Of 10 crystals that contain aluminium, the aim was to identify one with a formation energy of -2.221 eV/atom, to within 0.090 eV/atom. The formation energy was obtained with MACE-MPA-0 in MACE, candidate by candidate.

Earlier calculations had provided the volume per atom for every candidate. These values are given in the following table.

```
candidate           volume per atom (Å³)
ScAl4InN6 (P3m1)                    12.1
YAlGa2As4 (Pm)                      26.1
TaAl3O7 (C222_1)                    10.4
BaZrAl2O6 (I-42m)                   11.2
Al2SnPbO6 (R3)                      11.4
Al5Ni2IrRu2 (P4mm)                  13.0
Al3Ir2 (P-3m1)                      15.9
ScAl3Ga2B2N8 (Cm)                    9.9
Y2Sc3Al3N8 (Cm)                     11.6
Al3Au (I4/mmm)                      16.7
```

Among crystals that contain aluminium, earlier results had shown that a larger volume per atom was mostly accompanied by a higher formation energy. I used this to choose the next candidate.

1. First, BaZrAl2O6 was calculated, with a result of -3.003 eV/atom.
2. This was too low, so a crystal with a larger volume per atom was tried next: Al3Ir2, with a volume per atom of 15.9 Å³. It gave -0.797 eV/atom.
3. Based on a linear estimate from the last two results, the target corresponded to a volume per atom of about 12.9 Å³. Next came Al5Ni2IrRu2, the nearest remaining candidate (13.0 Å³), which gave -0.736 eV/atom.
4. Against the rule of thumb, the result for Al5Ni2IrRu2 lay further from the target than before. The volume per atom therefore did not account for everything, and the search proceeded. As the result lay above the target, Al2SnPbO6 was taken next for its smaller volume per atom of 11.4 Å³, and it gave -2.206 eV/atom.

This was the crystal that had been sought, and the search ended there.